We search 11 crystals of four elements for a formation energy of -2.2331 eV/atom, within 0.1000 eV/atom. Each candidate needs its own calculation. These use PBEsol in VASP.

Earlier calculations give the volume per atom of every candidate. These values are listed below.

| candidate | structure | volume per atom (Å³) |
|---|---|---|
| CoCu2Pd3Sn6 | P-3m1 | 18.681 |
| CaZrNi6B | P4mm | 12.427 |
| Sr2LuFeO6 | Fm-3m | 12.489 |
| BaSn2PbSe6 | P4/mmm | 28.804 |
| HfSi2SnO8 | Immm | 10.034 |
| LiIn2AgS4 | I-4 | 23.118 |
| KNaTa2O6 | Amm2 | 12.509 |
| TiSnPb2O6 | P4/mmm | 12.813 |
| RbLaSn2O6 | I-42m | 13.490 |
| Sc2CuAgO4 | P-6m2 | 13.092 |
| LuScAl2O6 | P4/mmm | 9.602 |

We know something about crystals of four elements from earlier results. Their volume per atom and formation energy mostly rise together. So a candidate with a larger volume per atom likely has a higher formation energy. The first calculation is for LiIn2AgS4. It gives -0.6897 eV/atom. We are above the target. Next is RbLaSn2O6, with a smaller volume per atom of 13.490 Å³. Its result is -2.1733 eV/atom. The value agrees with -2.2331 eV/atom within the tolerance. So this crystal is the one we wanted.